We sought the biaxial strain in the (0001) plane at which the density of SnSb2Te2S2 (R3m) reached 5.90 g/cm³ to within 0.01 g/cm³, using rev-vdW-DF2 calculations in VASP 6.6.1. The available runs covered -2.4, -1.2, 0, +1.2 and +2.4 % and no other settings.

We started at -1.2 %, which gave 5.84 g/cm³.

The result so far was too low. It is known that stretching a crystal usually lowers its density, so -2.4 % was chosen next and gave 5.90 g/cm³.

It was within the tolerance, so the search stopped there.